## Crystals of space group Pmmm: selection by longitudinal speed of sound

Task: find which of 10 crystals of space group Pmmm has a longitudinal speed of sound of 5.25 km/s, within 0.10 km/s. Longitudinal speed of sound calculated one candidate at a time with MACE-MPA-0 in MACE.

From earlier calculations, mean nearest-neighbour distance is already available for each candidate:

<table>
<tr><th>candidate</th><th>mean nearest-neighbour distance (Å)</th></tr>
<tr><td>HfTi2CrN4</td><td>2.09</td></tr>
<tr><td>CoNiPtRu</td><td>2.61</td></tr>
<tr><td>Ti3TaO8</td><td>1.99</td></tr>
<tr><td>ZrHfTiNbO8</td><td>2.05</td></tr>
<tr><td>HfNb3O8</td><td>2.06</td></tr>
<tr><td>AlFePdRh</td><td>2.62</td></tr>
<tr><td>Ca3SnSe4</td><td>2.98</td></tr>
<tr><td>TiTaNb2O8</td><td>2.02</td></tr>
<tr><td>Ni2RuMo</td><td>2.57</td></tr>
<tr><td>MnNiPdPt</td><td>2.68</td></tr>
</table>

Among crystals of space group Pmmm, those with a larger mean nearest-neighbour distance have mostly had a lower longitudinal speed of sound in earlier results, so the search uses mean nearest-neighbour distance as a guide. Ti3TaO8 first. Result 7.44 km/s. Above target, so larger mean nearest-neighbour distance next: MnNiPdPt, mean nearest-neighbour distance 2.68 Å, gives 4.68 km/s. A line through the last two points gives mean nearest-neighbour distance near 2.54 Å. Ni2RuMo, at 2.57 Å, is nearest. Result 6.19 km/s. Linear estimate puts the mean nearest-neighbour distance at about 2.64 Å, so AlFePdRh (2.62 Å) is next. It gives 5.32 km/s. That meets the target of 5.25 km/s, so this crystal is the one looked for. Stopped after four runs.